The aim was to identify, among 11 crystals of space group R3m that contain sulfur, a crystal whose band gap equals 2.4 eV to within 0.1 eV. Calculations at the HSE06 level were run with VASP 6.6.1 for one candidate at a time. The calculations were based on structures relaxed in advance with PBE.

The mean atomic mass was available for every candidate in advance and is tabulated below.

| candidate | mean atomic mass (u) |
|---|---|
| MgPbSeS | 85.63 |
| SrCaTeS | 71.84 |
| Zn2Hg2TeSe2S | 106.19 |
| Cu3TeS3Cl | 56.23 |
| Hg5Te4S | 154.54 |
| MgCdTeS | 74.09 |
| Mg4Se3S | 45.77 |
| ZnS | 48.72 |
| CdHgS2 | 94.28 |
| Cu3AgSO | 57.76 |
| ZnBe3Te2S2 | 51.47 |

The selection is guided by earlier results for crystals of space group R3m that contain sulfur, in which a higher mean atomic mass mostly went with a smaller band gap. The calculations began with ZnS, whose band gap came out as 3.3 eV. The value exceeds the target. Accordingly, MgCdTeS, whose mean atomic mass is higher at 74.09 u, was calculated next and yielded 1.5 eV. Drawing a straight line through the previous two results pointed to a mean atomic mass of about 61.41 u. Among those left, Cu3AgSO (57.76 u) was closest. Its result was 2.2 eV. A linear estimate from the last two results indicated a mean atomic mass of about 53.09 u. The nearest remaining candidate, ZnBe3Te2S2 (51.47 u), yielded 2.5 eV. This crystal is therefore the one that was sought, and the search is ended.